### Target volume per atom of Nb6Zn7 (R-3m) and the biaxial strain in the (0001) plane that yields it

Calculations with LDA in VASP 6.6.1 determine at which biaxial strain in the (0001) plane the volume per atom of Nb6Zn7 (R-3m) comes to 14.440 Å³ within 0.040 Å³. The available settings are limited to -4.5, -3, -1.5 and 0 %.

We start at 0 % and obtain 14.739 Å³.

We know that stretching a crystal usually gives it more volume. As the present value is too high, the search continues with -1.5 % and obtains 14.458 Å³.

The search therefore ends after two runs, since the result falls within the tolerance.